**Target Young's modulus within crystals of four elements**

Among 11 crystals of four elements, one with a Young's modulus of 49.95 GPa is sought. The tolerance is 7.00 GPa. Calculations run one by one with UPET and PET-OMat-S. Earlier calculations provide the volume per atom for all candidates. The table gives them.

| candidate | structure | volume per atom (Å³) |
|---|---|---|
| VGeSnC | P-4m2 | 18.580 |
| HfV2WN2 | P4mm | 11.885 |
| In2CdSnAs4 | I-42m | 29.638 |
| Sr2ZnAsP | Cmc2_1 | 26.719 |
| Si3Ge3SnC | Amm2 | 19.262 |
| Al4Ni2CuAg | P4/mmm | 13.315 |
| MnFeNi2Ge2 | P-6m2 | 12.386 |
| Cs4NbBiCl12 | R-3m | 37.202 |
| Cd2HgTe2S | P3m1 | 32.974 |
| AuPtGe5Sn3 | P1 | 21.467 |
| TiVCo4Sn2 | P4/mmm | 13.850 |

Earlier results for crystals of four elements show a trend. Those with a larger volume per atom mostly have a lower Young's modulus. This guides the choice of candidate.

The search starts with MnFeNi2Ge2. The result is 135.48 GPa.

This is above the target. The next candidate should have a larger volume per atom. The choice is AuPtGe5Sn3 (21.467 Å³), which gives 55.42 GPa.

This result meets the target of 49.95 GPa. The search ends with this crystal.